Search over share of S replaced by Te for a target density of MgCdS2 (P3m1)

For MgCdS2 (P3m1), the share of S replaced by Te is varied until the density comes to 4.767 g/cm³, within 0.020 g/cm³. The calculations use PET-MAD-S 1.6+D3(BJ) in UPET 0.3.1. The available settings are 0, 16.7, 50, 83.3 and 100 %, and runs at any other setting are not possible.

The first run, at 50 %, gives 4.345 g/cm³. Since one run cannot show the direction, and the value is below the target, the next run is at 16.7 %. It yields 3.857 g/cm³. The last two results, joined by a straight line, reach the target at about 79 %. At 83.3 %, the nearest available setting, the result is 4.703 g/cm³. The last step went in the right direction but not far enough. The next run, at 100 %, goes further and gives 4.810 g/cm³. The target, 4.767 g/cm³, lies between the results for 83.3 % and 100 %, which are adjacent settings. Both miss the tolerance. Closest: 100 % (4.810 g/cm³). A straight line between the two points gives about 93 %.

All runs described above are listed below in the order in which they were made.

| share replaced (%) | density (g/cm³) |
|---|---|
| 50 | 4.345 |
| 16.7 | 3.857 |
| 83.3 | 4.703 |
| 100 | 4.810 |